### A survey of films that contain thorium for a target electron affinity

There are 16 films that contain thorium to choose from, and the aim is an electron affinity of 3.24 eV, within 0.04 eV. Each candidate's electron affinity is computed separately at the PBEsol level in the unnamed code. From earlier work, the mean nearest-neighbour distance is available for each of the candidates, and is collected in the following table.

| candidate | crystal structure | film | mean nearest-neighbour distance (Å) |
|---|---|---|---|
| ThHfSi2O8(100) | I-4m2 | 3.4 Å | 1.72 |
| ThTi2O6(010) | C2/m | 7.6 Å | 1.88 |
| ThBaTe4(110) | C2/m | 5.7 Å | 2.99 |
| ThHfAg2P2O2(100) | – | 8 Å, Hf at the surface | 2.32 |
| ThSbTe(100) | P4/nmm | 8.8 Å | 3.11 |
| ThCl4(110) | I4_1/amd | 11.9 Å | 2.67 |
| ThSiO4(110) | I4_1/amd | 5.0 Å | 1.76 |
| Th2CeO6(001) | Immm | 11.7 Å | 2.29 |
| ThCo2As2(100) | P4/nmm | 4.1 Å | 2.36 |
| ThGeO4(001) | I4_1/a | 14.3 Å | 1.87 |
| ThS2(001) | Pnma | 12.8 Å | 2.76 |
| ThAgPO(100) | P4/nmm | 4.0 Å | 2.37 |
| ThPdSn(110) | half-Heusler | 9.5 Å | 2.78 |
| ThZrAg2P2O2(100) | – | 8 Å, Zr at the surface | 2.32 |
| Th5Si5Se4O16(110) | – | 13 Å, Se at the surface | 1.85 |
| ThSO(100) | P4/nmm | 3.9 Å | 2.45 |

The choice is guided by earlier results for films that contain thorium, in which the electron affinity is mostly larger where the mean nearest-neighbour distance is larger.

1. The calculation for ThBaTe4(110), the first candidate, yields 4.10 eV.
2. The next candidate, ThHfAg2P2O2(100), has a smaller mean nearest-neighbour distance, namely 2.32 Å, since the last result was too high. Its value is 3.77 eV.
3. Being too high, the result points towards a smaller mean nearest-neighbour distance. The choice falls on Th5Si5Se4O16(110) (1.85 Å), which gives 3.90 eV.
4. With Th5Si5Se4O16(110), the value has moved in the wrong direction, so factors other than the mean nearest-neighbour distance must play a part. The search goes on. To lower the result, a candidate with a smaller mean nearest-neighbour distance is needed, and ThHfSi2O8(100) (1.72 Å) is calculated next, giving 3.27 eV.

This is the crystal that was sought, and the search ends after four runs.